Which of 10 crystals of space group P-6m2 that contain gallium has a density of states near the Fermi level of 0.53 states/eV per atom, within 0.02 states/eV per atom? The density of states near the Fermi level is calculated with LDA in SIESTA 5.4.2, one candidate at a time. Geometries come from a prior relaxation with PBEsol. For all candidates the mean atomic mass is known and listed below.

| candidate | mean atomic mass (u) |
|---|---|
| GaHg2BC2 | 84 |
| GaCu2Si2B | 44 |
| Li2GaBC2 | 20 |
| GaAg2BC2 | 53 |
| AlGaW4C2 | 107 |
| GaAg2Si2B | 59 |
| SrAlGa | 61 |
| Na2GaBC2 | 25 |
| GaAu2Si2B | 88 |
| GaAu2BC2 | 83 |

For crystals of space group P-6m2 that contain gallium, earlier results link a higher mean atomic mass to a higher density of states near the Fermi level in most cases. The choice follows this rule.

GaAu2BC2 is calculated first and gives 0.26 states/eV per atom.

The value falls short of the target, so the next candidate has a higher mean atomic mass. AlGaW4C2, at 107 u, gives 0.55 states/eV per atom.

The result is within the tolerance. This crystal is the one sought, found after two runs.